## Matching a set density for NiSb2 (Pnnm) by varying the biaxial strain in the (010) plane

At which biaxial strain in the (010) plane does the density of NiSb2 (Pnnm) come to 8.28 g/cm³, within 0.02 g/cm³? Calculations with PBEsol, run in the unnamed plane-wave code, are used to find out. Runs can be carried out at -1.6, -0.8, 0, +0.8 and +1.6 %, and nowhere in between.

Starting at 0 %, the result is 8.11 g/cm³. At this stage the result is too low. It is known that stretching a crystal usually lowers its density, so the search moved to −0.8 %, which gave 8.20 g/cm³. A linear estimate from the last two runs puts the target at roughly −1.51 %. The closest setting available is −1.6 %, and it gives 8.29 g/cm³. As this is within the tolerance around the target, the search ends.